## Finding a crystal with a set density among crystals of three elements

Which of 10 crystals of three elements has a density of 5.83 g/cm³, within 0.30 g/cm³? The search answers this by calculating one candidate at a time with MACE-MPA-0 in MACE.

The table below lists the known mean atomic mass of each candidate.

```json
[
  {"candidate": "LiInSe2", "structure": "P3m1", "mean atomic mass (u)": 69.9},
  {"candidate": "SiSnSe4", "structure": "P2_1/c", "mean atomic mass (u)": 77.1},
  {"candidate": "NbWGe4", "structure": "C2/m", "mean atomic mass (u)": 94.5},
  {"candidate": "In2AsO5", "structure": "P-1", "mean atomic mass (u)": 48.1},
  {"candidate": "Ti4C3N", "structure": "Pm-3m", "mean atomic mass (u)": 30.2},
  {"candidate": "Ir3RuO8", "structure": "R-3", "mean atomic mass (u)": 67.1},
  {"candidate": "NiRh2Ru", "structure": "P3m1", "mean atomic mass (u)": 91.4},
  {"candidate": "Ni2AuSn", "structure": "P4/mmm", "mean atomic mass (u)": 108.3},
  {"candidate": "Ta3Nb3Ge2", "structure": "R32", "mean atomic mass (u)": 120.9},
  {"candidate": "InAlSb2", "structure": "P-4m2", "mean atomic mass (u)": 96.3}
]
```

Within crystals of three elements, the density is mostly higher where the mean atomic mass is higher. This rule from earlier results directs the search. The first candidate is NbWGe4. Its density comes out as 9.81 g/cm³. The value is above the target. The next candidate should have a lower mean atomic mass. Ir3RuO8 has 67.1 u, and it gives 10.99 g/cm³. The result for Ir3RuO8 moved away from the target, against the rule of thumb. So the mean atomic mass is not all that counts. The search goes on. Since the value is too high, Ti4C3N is tried next for its lower mean atomic mass of 30.2 u. It gives 5.00 g/cm³. This result is too low. A crystal with a higher mean atomic mass is therefore next. This is In2AsO5, with a mean atomic mass of 48.1 u. It gives 5.73 g/cm³. The result matches the target of 5.83 g/cm³ within the tolerance. The search ends with this crystal.